Target: density of states near the Fermi level of 0.9 states/eV per atom, tolerance 0.1 states/eV per atom. Candidates: 14 films that contain hafnium. Method: PBE. Program: Quantum ESPRESSO 7.5. Calculations are made one candidate at a time. The candidates and their mean nearest-neighbour distance, as obtained in earlier calculations:

```
candidate        crystal structure                     film  mean nearest-neighbour distance (Å)
Sc2Hf3Cd3(0001)                  –  10 Å, Cd at the surface                                3.004
HfNbN2(11-20)                P-6m2                    9.1 Å                                2.147
HfRh3(111)              Cu3Au type                    6.8 Å                                2.730
Zr2HfMoC4(010)                  Cm                    6.5 Å                                2.115
Zr2Hf3N5(100)                 C2/m                   18.6 Å                                2.200
ScHf3(0001)                      –  10 Å, Hf at the surface                                2.995
HfPd2(110)                  I4/mmm                    4.8 Å                                2.659
Zr2Hf2N3(11-20)                R3m                    6.4 Å                                2.123
HfGaNi2As(100)                I4mm                    7.6 Å                                2.380
HfTiC2(010)                   Pmmn                    6.8 Å                                2.192
HfTiSi4(010)                  Amm2                    5.4 Å                                2.518
Zr2HfN3(001)                  Immm                   14.6 Å                                2.226
HfWN2(11-20)                 P-6m2                    7.3 Å                                2.085
Hf3TiNb2N6(100)               C2/m                   20.0 Å                                2.181
```

For films that contain hafnium, earlier results indicate that mean nearest-neighbour distance and density of states near the Fermi level mostly rise together: a larger mean nearest-neighbour distance goes with a higher density of states near the Fermi level. This relation is used to select candidates.

Starting with HfNbN2(11-20), the calculation yields a density of states near the Fermi level of 0.5 states/eV per atom. To raise the result, HfTiSi4(010) is chosen, whose mean nearest-neighbour distance is larger (2.518 Å). Its value is 0.8 states/eV per atom. The search is complete: the crystal sought has been identified after two runs.